Finding the share of As replaced by P that gives Ga7Sb3As4 (R3) a chosen formation energy

Runs with PET-OMAD-S in UPET are used to find the share of As replaced by P that brings the formation energy of Ga7Sb3As4 (R3) to -0.242 eV/atom, within 0.002 eV/atom. Calculations are available only at 0, 25, 50, 75 and 100 %.

At 100 %, the first run gives -0.249 eV/atom. Too low at the end of the range: the first run leaves only one side to search. Running 50 % next gives -0.233 eV/atom. Through the last two results, a straight line meets the target at about 78 %, so the next run is at 75 %. It gives -0.241 eV/atom. That is close enough to -0.242 eV/atom. The search needed three runs in all.